Target: a uniaxial stress of -0.44 GPa for MgSnO2 (P2_1/m), with a tolerance of 0.04 GPa. The setting to vary is the strain along [010] under uniaxial stress, and the calculations use LAK in VASP 6.6.1. We can only run the calculations at -1, -0.5, +0.5 and +1 %.

We start at +1 % and get 0.38 GPa.

The current value is too high. From physics, more stretching needs more tensile stress. That points us to +0.5 %, and the run gives 0.21 GPa.

From the last two runs, a linear estimate points to -1.41 %. Rounding to the nearest available setting, we run at -1 % and obtain -0.43 GPa.

The result matches the target within the tolerance, so we stop here.